The question is which of 13 crystals of space group R3 has a band gap of 4.18 eV to within 0.20 eV. The band gap is obtained candidate by candidate from HSE06 calculations in the unnamed plane-wave code.

Earlier calculations provide the mean nearest-neighbour distance for each of the candidates, which we collect in the table below.

```
candidate    mean nearest-neighbour distance (Å)
Mg2HfGeSe6                                2.5969
TiZn2PbO6                                 1.9613
HfZn2SnO6                                 2.0344
Mg2GeSnS6                                 2.4428
Mg2GeSnSe6                                2.5915
Li2TaNbSe6                                2.4627
Zn4SiGe3O12                               1.8675
Mg2TiGeSe6                                2.5522
Ru8SiGe7                                  2.4266
Mg2GeSnO6                                 1.9460
Al3Co4Si                                  2.2949
ZrTiZn2O6                                 1.9569
HfTiZn2O6                                 1.9570
```

Among crystals of space group R3, a larger mean nearest-neighbour distance has mostly gone together with a smaller band gap in earlier results. This trend, which we apply only within crystals of space group R3, guides our choice. We start with Mg2GeSnO6 and obtain a band gap of 5.12 eV. The result is too high, so we pick HfZn2SnO6, which has a larger mean nearest-neighbour distance of 2.0344 Å. Its calculation gives 4.26 eV. We have therefore found the crystal in question and can stop here.